The task: find, among 15 films that contain nitrogen, a crystal whose electron affinity is 4.37 eV within 0.10 eV. We run LDA in VASP 6.6.1, one candidate at a time. We used structures already relaxed with PBEsol and did not relax them again.

The table shows the band gap of every candidate, taken from earlier calculations.

\begin{tabular}{lrrr}
\hline
candidate & crystal structure & film & band gap (eV) \\
\hline
Sc2Al3InN6(10-10) & P31m & 14.8 Å & 2.091 \\
ScGaN2(11-20) & P3m1 & 8.4 Å & 1.822 \\
AlNO4(100) & P2\_1 & 11.6 Å & 1.784 \\
Sc2InN3(110) & I4/mmm & 4.5 Å & 0.998 \\
ZnGeN2(11-20) & R3m & 8.0 Å & 0.451 \\
Si2N2O(010) & Cmc2\_1 & 8.3 Å & 2.946 \\
Al5GaN6(10-10) & P31m & 9.4 Å & 2.820 \\
CdCN2(110) & I-42d & 13.8 Å & 2.077 \\
Ge2SiN4(010) & P2\_1/m & 4.5 Å & 0.572 \\
Y2Sc2InN5(010) & Immm & 9.3 Å & 0.648 \\
NaPN2(110) & I-42d & 10.5 Å & 2.891 \\
Ti2N2O(010) & Cmc2\_1 & 12.0 Å & 1.933 \\
MgSiN2(11-20) & P3m1 & 10.8 Å & 1.667 \\
GaAgBrN(11-20) & R3m & 10.0 Å & 0.660 \\
Si3N4(0001) & P6\_3/m & 7.3 Å & 1.865 \\
\hline
\end{tabular}

The choice follows a trend seen for films that contain nitrogen. Earlier results show that a larger band gap mostly comes with a smaller electron affinity. The first calculation, for NaPN2(110), gives an electron affinity of 2.61 eV. Too low. We move to a smaller band gap and take MgSiN2(11-20), with 1.667 eV, which gives 3.18 eV. The result falls short, so we pick GaAgBrN(11-20), whose band gap is smaller at 0.660 eV. We get 5.80 eV. Fit a straight line to the last two results and the target falls at a band gap of roughly 1.210 eV. We take Sc2InN3(110), with 0.998 eV, and get 3.32 eV. After four runs, the picture is this: the rule points to a band gap somewhere from 0.660 eV to 0.998 eV, and we have no untried candidate inside that range. The nearest result came from Sc2InN3(110), with 3.32 eV.